# Finding the strain along [0001] under uniaxial stress that gives ThAl2 (P6/mmm) a chosen maximum zone-centre phonon frequency without LO shift

Calculations with r2SCAN in the unnamed plane-wave code are used to find out at which strain along [0001] under uniaxial stress the maximum zone-centre phonon frequency without LO shift of ThAl2 (P6/mmm) equals 393.9 cm⁻¹, within 0.6 cm⁻¹. Only the following settings are available for runs: -1.2, 0, +1.2 and +2.4 %.

At +1.2 %, the starting point, the result is 400.8 cm⁻¹. The first value lies above the target. To learn which way to move, we add a run at −1.2 %, giving 394.0 cm⁻¹. We have reached the target of 393.9 cm⁻¹ within the tolerance, which ends the search.